The question is which of 12 crystals that contain copper has a Debye temperature of 350.0 K, within 8.0 K. The Debye temperature is calculated with PBEsol in VASP, one candidate at a time.

Below is the volume per atom of each candidate, taken from earlier calculations.

| candidate | structure | volume per atom (Å³) |
|---|---|---|
| In2CuSbS2 | I-4m2 | 24.9 |
| In2Cu3RhO6 | C2/m | 13.0 |
| CuRu3 | P4/mmm | 13.0 |
| SrCu2Ge2 | I4/mmm | 18.0 |
| Y2CuIr | P4/mmm | 19.6 |
| CuBiO2 | R-3m | 17.1 |
| CuAg2Se3C3N3 | Cm | 22.5 |
| CuIr3 | P-6m2 | 13.6 |
| NbCuO3 | R-3c | 10.9 |
| ScCuSn | half-Heusler | 19.4 |
| TlCu4S3 | P4/mmm | 16.7 |
| CuCl | rock salt | 15.7 |

Earlier results for crystals that contain copper show that those with a larger volume per atom mostly have a lower Debye temperature. I used this to choose the candidates.

CuCl comes first. The calculation gives 188.6 K. The result is below the target, so I took NbCuO3, with a smaller volume per atom of 10.9 Å³. It gives 400.9 K. That is too high, so the next candidate has a larger volume per atom: In2Cu3RhO6, at 13.0 Å³. It gives 347.2 K. That meets the target of 350.0 K, and the search stops after three runs.